**Zn3AlInO6 (R3m): finding the pressure that gives the wanted mean nearest-neighbour distance**

At what pressure does the mean nearest-neighbour distance of Zn3AlInO6 (R3m) reach 1.9357 Å, within 0.0020 Å? We answer this with PBEsol calculations in VASP 6.6.1. Only a fixed set of settings can be run: 0, 2.5, 5, 7.5 and 10 GPa.

Our first setting is 0 GPa. It gives 1.9763 Å.

The last value was too high. Since pressure usually brings the atoms closer together, the right move is toward 5 GPa. The result there is 1.9548 Å.

The linear estimate from the last two runs is about 9.4 GPa. The nearest setting is 10 GPa. There we get 1.9359 Å.

Good, that is within the tolerance. No more runs are needed.

All the runs above are gathered in the next table. The order is the order in which they were run.

```
pressure (GPa)	mean nearest-neighbour distance (Å)
0	1.9763
5	1.9548
10	1.9359
```